Which of 9 films with (111) faces has a surface energy of 2.041 J/m², to within 0.080 J/m²? The surface energy is calculated for one candidate after another with PET-OMat-S in UPET 0.3.1.

From earlier calculations, mean nearest-neighbour distance is already known for each candidate:

\begin{tabular}{lrrr}
\hline
candidate & crystal structure & film & mean nearest-neighbour distance (Å) \\
\hline
Ag2Ru(111) & antifluorite & 14.4 Å & 2.6644 \\
La3In(111) & Cu3Au type & 14.7 Å & 3.4848 \\
Mn8N(111) & Fm-3m & 4.1 Å & 1.9662 \\
Ti2Ni(111) & antifluorite & 16.7 Å & 2.5079 \\
ZrIr3(111) & Cu3Au type & 13.8 Å & 2.7671 \\
MgZr3(111) & Cu3Au type & 7.7 Å & 3.0738 \\
TiCo3(111) & Cu3Au type & 10.2 Å & 2.4948 \\
Cs2TaCl6(111) & Fm-3m & 18.4 Å & 2.7156 \\
Ba(111) & fcc & 7.1 Å & 4.3824 \\
\hline
\end{tabular}

Guiding the choice is a rule from earlier results for films with (111) faces: as mean nearest-neighbour distance rises, surface energy mostly falls.

1. The first candidate is Mn8N(111), with a surface energy of 2.533 J/m².
2. Too high. Next is TiCo3(111), whose mean nearest-neighbour distance of 2.4948 Å is larger, with a result of 2.243 J/m².
3. Next, ZrIr3(111) is chosen, since its mean nearest-neighbour distance of 2.7671 Å lies nearest to the 2.8630 Å given by a straight line through the last two results. It gives 2.128 J/m².
4. Joining the last two results by a straight line gives a mean nearest-neighbour distance of about 2.9731 Å. MgZr3(111), with 3.0738 Å, is nearest among those left and yields 1.378 J/m².

With four runs completed, the search comes to an end without finding the wanted crystal. Both the results and the rule behind the search point to a mean nearest-neighbour distance between 2.7671 Å and 3.0738 Å. Among the candidates not yet computed, none has a value in that interval. The best result remains ZrIr3(111)'s, with 2.128 J/m².